Among 13 films with (001) faces, a crystal with an ionisation energy of 7.148 eV, within 0.100 eV, was sought by calculating the ionisation energy of one candidate after another with HSE06 in VASP 6.6.1. The underlying structures are those obtained from an earlier relaxation with PBEsol. The candidates and their band gap, as known from earlier calculations, are set out below.

| candidate | crystal structure | film | band gap (eV) |
|---|---|---|---|
| SiGeSn(001) | C2/m | 16.0 Å, H-capped | 1.22 |
| Al2O3(001) | C2/m | 10.9 Å | 4.42 |
| TiGeO4(001) | P2_1/c | 7.4 Å | 3.62 |
| EuPb2S3(001) | – | 9 Å, Pb at the surface | 0.89 |
| ScAlInN3(001) | – | 10 Å, Al at the surface | 0.97 |
| SiGe2F(001) | – | 10 Å, H-capped, F at the surface | 1.40 |
| PbS(001) | rock salt | 14.8 Å | 1.24 |
| SiGeO4(001) | P-42_1m | 5.6 Å | 4.73 |
| MgO(001) | rock salt | 4.2 Å | 4.74 |
| Rb2CaH3Br(001) | – | 15 Å, Br at the surface | 4.80 |
| Ge2SnO6(001) | C2/c | 8.0 Å | 2.59 |
| PtSnS(001) | P2_13 | 9.2 Å | 1.13 |
| TiO2(001) | P4_2/mnm | 7.4 Å | 3.09 |

Earlier results for films with (001) faces show that those with a larger band gap mostly have a higher ionisation energy, and this trend guided the choice. For EuPb2S3(001), the first crystal calculated, the ionisation energy is 3.847 eV. Too low a value calls for a larger band gap, so Al2O3(001), with 4.42 eV, follows and gives 7.774 eV. The straight line connecting the two most recent results reaches the target at a band gap of about 3.86 eV, so TiGeO4(001), with 3.62 eV, is calculated next. It gives 7.765 eV. This is too high, so a crystal with a smaller band gap is taken next: TiO2(001), with a band gap of 3.09 eV. It gives 6.650 eV. The search ended without a match. Taken together, the results and the rule that guided the search place the sought crystal at a band gap between 3.09 eV and 3.62 eV, yet none of the remaining candidates falls within that interval. The closest value obtained was that of TiO2(001), at 6.650 eV.